# The longitudinal speed of sound across crystals that contain phosphorus: finding a match

Our goal is a crystal with a longitudinal speed of sound of 5.317 km/s, within 0.090 km/s, among 12 crystals that contain phosphorus. With GFN1-xTB in tblite 0.8.0, we calculate one candidate at a time until we find one. The following table shows the known mean atomic mass of all candidates.

| candidate | mean atomic mass (u) |
|---|---|
| Al4SbAsP2 (I-42m) | 45.8 |
| Ga4SbAsP2 (Pmm2) | 67.2 |
| Al3As2P (Cmc2_1) | 43.6 |
| GaAlP2 (P3m1) | 39.7 |
| Al3BAs2P2 (Pm) | 37.9 |
| In2AsP (F-43m) | 83.9 |
| In6SbAsP4 (Cm) | 84.1 |
| Al5GaAs3P3 (P3m1) | 43.5 |
| AlGa4As3P2 (Cm) | 59.3 |
| B3P2N (P3m1) | 18.1 |
| Ga5As2P3 (R3m) | 59.1 |
| Al3GaAs3P (R3m) | 50.8 |

Since earlier results for crystals that contain phosphorus show that those with a higher mean atomic mass mostly have a lower longitudinal speed of sound, we let the mean atomic mass guide our choice.

1. We start with GaAlP2, whose longitudinal speed of sound comes out as 6.298 km/s.
2. Too high. A crystal with a higher mean atomic mass should bring us closer, so we try Al3GaAs3P with 50.8 u, which gives 5.276 km/s.

The search among the crystals is complete, since this one meets the target of 5.317 km/s.